**Screening crystals of space group P3m1 that contain carbon for a target elastic constant C12**

The task is to find, among 10 crystals of space group P3m1 that contain carbon, a crystal with an elastic constant C12 of 87.1 GPa to within 4.0 GPa. Each candidate is calculated in turn with PET-MAD-S 1.6 in UPET 0.3.1.

Values of the volume per atom from earlier calculations are available for all candidates and appear in the table that follows.

| candidate | volume per atom (Å³) |
|---|---|
| Nb2V2CN3 | 9.9 |
| NbSi2Ge2C | 15.6 |
| HfNbCN | 11.4 |
| Hf2MoCN2 | 11.4 |
| Zr2MoCN2 | 11.7 |
| ZrTa5CN5 | 10.9 |
| Ti2GeSnC2 | 16.7 |
| GePb3C2 | 23.0 |
| Ti4Ge2SnC3 | 16.8 |
| Ti2MoCN2 | 9.9 |

Since earlier results for crystals of space group P3m1 that contain carbon show a larger volume per atom mostly accompanying a lower elastic constant C12, the search among them relied on this tendency.

The first calculation, for ZrTa5CN5, yields 181.5 GPa. Since the result lies above the target, we turn to a crystal with a larger volume per atom, namely Ti4Ge2SnC3 (16.8 Å³), which yields 88.9 GPa. Since this result lies within the tolerance, the crystal is the one sought, and no further candidates were needed.